### Setting the density of states near the Fermi level of NbWSi4 (I4_1/amd) by varying the thickness of a film with (001) faces

Which thickness of a film with (001) faces gives NbWSi4 (I4_1/amd) a density of states near the Fermi level of 0.380 states/eV per atom, within 0.008 states/eV per atom? We address this with r2SCAN calculations in VASP. We used structures relaxed previously with PBEsol. Calculations are available only at 4, 8, 12 and 16 Å.

We begin with 16 Å, which gives 0.315 states/eV per atom.

The opening run, at an extreme setting, returns too low a value. This leaves settings on one side only. With 8 Å, the result is 0.376 states/eV per atom.

The result 0.376 states/eV per atom at 8 Å lies within the tolerance. The search ends after two runs.